**Finding a crystal with a wanted effective hole mass among crystals that contain aluminium**

Using r2SCAN in VASP, I calculated the effective hole mass for one candidate at a time, to find which of 11 crystals that contain aluminium reaches 0.18 mₑ within 0.04 mₑ.

From earlier calculations, the minimum direct gap of every candidate is already known. The values are as follows.

```
candidate           minimum direct gap (eV)
GaAlSb2 (Pmc2_1)                        0.8
Al4PN3 (Cm)                             0.9
AlIn2P3 (Imm2)                          1.8
Al5InP6 (Cm)                            1.9
LaAlInN3 (P3m1)                         1.0
LaScAl2O6 (R32)                         4.2
AlGaIn2Sb4 (P-4m2)                      0.4
ScAl2InSe6 (Cm)                         1.5
LaYAl2O6 (P2_1/c)                       4.0
Al2InSbAs2 (Imm2)                       0.9
CaAlSbO (P6_3mc)                        1.8
```

The search was guided by a trend seen in earlier results for crystals that contain aluminium, namely that a larger minimum direct gap mostly comes with a larger effective hole mass. The first calculation, for Al5InP6, gave 0.36 mₑ. To bring the value down, the next crystal needed a smaller minimum direct gap. I took ScAl2InSe6, with 1.5 eV, and the result was 1.11 mₑ. This went against the rule of thumb: with ScAl2InSe6, the value moved further from the target. Evidently the minimum direct gap is not the only factor, and I continued. As the value was too high, I moved to AlGaIn2Sb4, whose minimum direct gap of 0.4 eV is smaller. It gave 0.07 mₑ. From a linear estimate through the last two results, a minimum direct gap of about 0.5 eV would be needed. The nearest candidate left was GaAlSb2, at 0.8 eV, giving 0.16 mₑ. This is the crystal sought. The search took four runs in total.